Question: which of 9 crystals of four elements has a volume per atom of 22.71 Å³, within 0.40 Å³? The volume per atom is calculated with LDA in VASP, one candidate at a time. Each candidate's mean atomic mass, known in advance, is given below.

<table>
<tr><th>candidate</th><th>mean atomic mass (u)</th></tr>
<tr><td>ZrSiGe2O6 (P4/mmm)</td><td>36.06</td></tr>
<tr><td>Ga3AsPN (P3m1)</td><td>54.85</td></tr>
<tr><td>AlIn2As2P (Cm)</td><td>72.91</td></tr>
<tr><td>Al2Ga3In3Sb8 (Cm)</td><td>98.85</td></tr>
<tr><td>RbSrLi2Se4 (I4mm)</td><td>62.86</td></tr>
<tr><td>TiSnSeO2 (Pmm2)</td><td>55.51</td></tr>
<tr><td>AlCuAgPt (Pmmm)</td><td>98.37</td></tr>
<tr><td>Ba2TiSbS6 (P-3m1)</td><td>63.66</td></tr>
<tr><td>CuBiTeO (P4/nmm)</td><td>104.03</td></tr>
</table>

Guide: among crystals of four elements, earlier results link a higher mean atomic mass with a larger volume per atom in most cases. Starting with ZrSiGe2O6, the calculation gives 11.40 Å³. The value falls short of the target, so the choice moves to a higher mean atomic mass. AlIn2As2P (72.91 u) gives 24.77 Å³. By a straight line through the last two points, the target lies near a mean atomic mass of 67.23 u. Ba2TiSbS6, with 63.66 u, comes closest and gives 23.21 Å³. A straight line through the last two results puts the target at a mean atomic mass of about 60.70 u. Of those left, RbSrLi2Se4 (62.86 u) is nearest and gives 22.89 Å³. This matches the target of 22.71 Å³, so this crystal is the one sought. The search ends after four runs.